**Share of Si replaced by Pb as a means of setting the lattice parameter a of Si3Sn (P3m1)**

The question addressed here is what share of Si replaced by Pb gives Si3Sn (P3m1) a lattice parameter a of 3.9835 Å, allowing a deviation of 0.0400 Å. It is answered by calculations with PET-OMAD-S in UPET 0.3.1. Runs can be carried out at 0, 33.3, 66.7 and 100 % and at no other settings.

Starting at 100 %, the calculation returns 4.7932 Å.

With the first run at the outermost setting and its value too high, only settings on the opposite side are left to consider. The next run, at 33.3 %, gives 4.2865 Å.

Continuing beyond the last setting to 0 % gives 4.0098 Å, as the previous step had not gone far enough.

This value meets the target within the tolerance, and the search is therefore complete.